The aim is to identify which of 11 films that contain magnesium has an ionisation energy of 3.306 eV, to within 0.080 eV. The ionisation energy is calculated with PBE in CP2K 2026.2, one candidate at a time. The calculations were performed on crystal structures that had first been relaxed with LDA.

Values of the band gap, obtained in earlier calculations, are available for all candidates and are given below.

```
candidate       crystal structure                     film  band gap (eV)
MgSnSeS(11-20)                R3m                    5.9 Å            1.7
MgSiO3(10-11)                 R-3                    7.8 Å            3.3
MgTi2O5(001)                 Cmcm                   14.8 Å            2.3
MgGeO3(11-20)                 R-3                    4.9 Å            2.8
MgCd3O4(110)                    –  14 Å, Mg at the surface            0.5
Mg4SiGe(101)               P4/mmm                   10.9 Å            0.4
Mg2SeS(11-20)                 R3m                   14.2 Å            2.9
MgSnO3(0001)                  R-3                    4.6 Å            3.3
MgSnTeS(11-20)                R3m                   14.2 Å            1.0
MgZnO2(010)                    Cm                    8.1 Å            2.1
MgZn2O3(11-20)               P3m1                    6.4 Å            1.9
```

In selecting candidates, use is made of the observation, based on earlier results for films that contain magnesium, that a larger band gap is mostly associated with a higher ionisation energy.

The search begins with MgSiO3(10-11), for which the calculation gives 5.409 eV.

Since the result exceeds the target, the next candidate is chosen with a smaller band gap. This is MgSnTeS(11-20), with a band gap of 1.0 eV, and its calculation yields 4.453 eV.

The result is above the target, which points to a crystal with a smaller band gap. For Mg4SiGe(101), with a band gap of 0.4 eV, the value obtained is 3.273 eV.

As this value is within the tolerance of the target, the search is concluded, and this crystal is the one sought.